## A target mean nearest-neighbour distance among crystals that contain tungsten

This search looks for a crystal with a mean nearest-neighbour distance of 1.94 Å, within 0.03 Å, among 13 crystals that contain tungsten. The mean nearest-neighbour distance is calculated with r2SCAN+rVV10+SOC in the unnamed plane-wave code, one candidate at a time.

For all candidates, the mean atomic mass is known in advance. It is listed in the following table.

```
candidate	mean atomic mass (u)
WO2 (P6_3/mmc)	71.9
WSe2 (P6_3/mmc)	113.9
NbWMo2S8 (P-6m2)	60.4
AlWN2 (P3m1)	59.7
TaWN2 (P3m1)	98.2
WSi2 (P6_222)	80.0
WSiC2 (P6_3mc)	59.0
WMoN2 (P3m1)	77.0
WTe2 (P6_3/mmc)	146.3
WTe2 (Pa-3)	146.3
WTe2 (Pmn2_1)	146.3
WS2 (P6_3/mmc)	82.7
WSeS (P-6m2)	98.3
```

The choice of candidates is guided by earlier results for crystals that contain tungsten. In these, the mean nearest-neighbour distance is mostly larger when the mean atomic mass is higher.

The search begins with WO2, which gives a mean nearest-neighbour distance of 2.03 Å. The value exceeds the target. A crystal with a lower mean atomic mass is chosen next: NbWMo2S8, at 60.4 u. It gives 2.42 Å. The rule of thumb fails for NbWMo2S8, whose result moved away from the target. This shows that the mean atomic mass does not explain everything. The search proceeds. Since the value is too high, the next crystal needs a lower mean atomic mass. WSiC2 has a mean atomic mass of 59.0 u. Its calculated value is 1.93 Å. The sought crystal has been found. No further candidates are checked.